## Tuning the volume per atom of Ti5W3C4 (R3m) by biaxial strain in the (0001) plane

For Ti5W3C4 (R3m), the biaxial strain in the (0001) plane that gives a volume per atom of 12.62 Å³, within 0.02 Å³, is sought with PET-MAD-S 1.6 calculations in UPET. Available settings for runs: -1, -0.5, 0, +0.5 and +1 %, and none in between.

A first calculation at -1 % yields 12.57 Å³. The value so far is too low. Since stretching a crystal usually gives it more volume, the next run uses 0 %, which gives 12.74 Å³.

A linear estimate from the last two runs puts the target near -0.71 %. The closest setting, -0.5 %, yields 12.65 Å³. The search ends without a match. The target of 12.62 Å³ falls between the results for -1 % and -0.5 %, both outside tolerance. -0.5 % comes closest with 12.65 Å³, and linear interpolation puts the target at about -0.69 %.